At which pressure does the mean nearest-neighbour distance of NiPtSiGe (Pm) reach 2.3632 Å, within 0.0030 Å? We answer this with PBE calculations in Quantum ESPRESSO. We can only run the calculation at 0, 5, 10 and 15 GPa. No other settings are available.

We begin with 0 GPa and obtain 2.3829 Å.

So far the result is too high. Because pressure usually brings the atoms closer together, the next setting is 10 GPa. It gives 2.3465 Å.

The linear estimate from the last two runs is about 5.4 GPa. The closest setting we can use is 5 GPa. There the result is 2.3636 Å.

The result lies within the tolerance of the target value. We stop.